Selecting from crystals that contain iron by formation energy

The task is to find, among 9 crystals that contain iron, the one with a formation energy of -1.038 eV/atom within 0.050 eV/atom. Calculations with PBEsol in VASP treat the candidates one by one. Below, the table shows the mean atomic mass of each candidate, available beforehand.

| candidate | structure | mean atomic mass (u) |
|---|---|---|
| FeW3 | Fm-3m | 151.84 |
| Al2FeCo4W | R-3m | 66.17 |
| ZnFe3C | Pm-3m | 48.99 |
| LiFeSe2 | P6_3mc | 55.18 |
| LaFeO3 | cubic perovskite | 48.55 |
| Fe4Ru | Fmmm | 64.89 |
| FeNiPdPt | P2/m | 104.01 |
| Fe4Se3F5 | Cmcm | 46.27 |
| FeIr3 | Cu3Au type | 158.13 |

The search relies on a trend from earlier results for crystals that contain iron: where the mean atomic mass is higher, the formation energy is mostly higher as well. FeNiPdPt comes first and gives -0.050 eV/atom. Since the value lies above the target, the search picks LiFeSe2, whose mean atomic mass of 55.18 u is lower. It gives -0.583 eV/atom. The value is too high, so Fe4Se3F5, with a lower mean atomic mass of 46.27 u, comes next and gives -1.059 eV/atom. The search ends here, after three runs, with this crystal as the answer.